For CuAu3Sn4 (P2/m), the aim is a volume per atom of 21.75 Å³, within 0.01 Å³, and the strain along [001] under uniaxial stress needed for it is sought through calculations with r2SCAN in VASP 6.6.1. Runs could be performed at -3, -2, -1 and 0 % and at no other settings.

The search begins at 0 %, which gives 21.95 Å³. Here the value was too high, and stretching a crystal usually gives it more volume. The next setting chosen on that basis was -2 %, giving 21.83 Å³. A straight line through the last two runs reaches the target at about -3.3 %. The nearest available setting is -3 %, which gives 21.75 Å³. That result is within the tolerance, and no further runs were needed.